Among 12 crystals of space group R3, the aim was to find one with a density of 12.280 g/cm³, within 0.200 g/cm³. Each candidate was calculated separately with r2SCAN in VASP 6.6.1. The mean atomic mass of each candidate was already known and is listed in the following table.

| candidate | mean atomic mass (u) |
|---|---|
| GaIn5N6 | 60.7 |
| Hf2InCuO6 | 63.1 |
| ScAl2GaO6 | 26.5 |
| Si4GeSn3 | 67.6 |
| Li7VO6 | 14.0 |
| MgHf2ZnO6 | 54.3 |
| Si6GeC | 31.6 |
| AlGaIn2S6 | 51.9 |
| Sc2GaInSe6 | 74.8 |
| Ru4SiPb3 | 131.7 |
| Mn2FeNiO6 | 32.0 |
| Al2GaInO6 | 33.5 |

Since earlier results for crystals of space group R3 mostly paired a higher mean atomic mass with a higher density, this was used to decide which candidate to try.

I started with ScAl2GaO6, which gave 4.648 g/cm³. Because the result was too low, the search turned to a higher mean atomic mass. Ru4SiPb3, with a mean atomic mass of 131.7 u, gave 12.358 g/cm³. This crystal was therefore the one sought, found after two runs.